Which biaxial strain in the (001) plane gives TiO2 (C2/m) the wanted minimum direct gap

We search for the biaxial strain in the (001) plane that brings the minimum direct gap of TiO2 (C2/m) to 2.881 eV, allowing 0.007 eV, using LDA in SIESTA 5.4.2. Runs are possible only at 0, +0.8, +1.6 and +2.4 %, so the answer is limited to these settings.

At 0 %, the first result is 2.989 eV.
Run one was made at the edge of the available settings. Its value was too high, which leaves settings on one side only. Setting +1.6 % comes next and gives 2.882 eV.
That meets the target of 2.881 eV within the tolerance. The search ends after two runs.